### Finding the biaxial strain in the (001) plane at which MgS (rock salt) reaches a set density

This search looks for the biaxial strain in the (001) plane at which the density of MgS (rock salt) equals 2.849 g/cm³ within 0.008 g/cm³. Each run is an LDA calculation in VASP. Runs are possible at -2, -1, 0, +1 and +2 %, and at no settings outside this list.

At 0 %, the first calculation yields 2.769 g/cm³.

The value so far is too low. Since stretching a crystal usually lowers its density, I moved to −2 %, which gave 2.852 g/cm³.

The value is within the tolerance, which completes the search in two runs.